## Screening crystals of space group I-42d for a specified minimum direct gap

Problem: 9 crystals of space group I-42d are candidates for a minimum direct gap of 2.03 eV, within 0.05 eV. We calculate them one by one with LAK in VASP. All crystal structures had first been relaxed with HSE06. For each candidate, the mean atomic mass is given:

| candidate | mean atomic mass (u) |
|---|---|
| ZnGeP2 | 50 |
| ZnGeAs2 | 72 |
| ZnSnP2 | 62 |
| ZnGeSb2 | 95 |
| CuBiS2 | 84 |
| MgSiP2 | 29 |
| CuInS2 | 61 |
| AlCuSe2 | 62 |
| ScCuS2 | 43 |

Earlier results for crystals of space group I-42d show mean atomic mass and minimum direct gap mostly moving in opposite directions: a higher mean atomic mass, a smaller minimum direct gap. The next candidate is chosen accordingly.

1. The first candidate is CuInS2, with a minimum direct gap of 0.72 eV.
2. To bring the value up, we choose a lower mean atomic mass. MgSiP2 has 29 u and gives 2.00 eV.

This is the crystal sought, found after two runs.